## Finding the biaxial strain in the (0001) plane at which ScRuGe (P-62m) reaches a given mean nearest-neighbour distance

To find the biaxial strain in the (0001) plane that gives ScRuGe (P-62m) a mean nearest-neighbour distance of 2.5599 Å within 0.0010 Å, I ran LDA calculations in VASP. Settings other than -3.6, -2.4, -1.2 and 0 % cannot be run.

Starting at -2.4 % gives 2.5449 Å. The value so far is too low. Since stretching a crystal usually moves its atoms apart, the next run was -1.2 %, which gave 2.5528 Å. A straight line through the last two runs reaches the target at about -0.1 %. The nearest available setting is 0 %, which gives 2.5605 Å. That is close enough to 2.5599 Å, so no further runs are needed.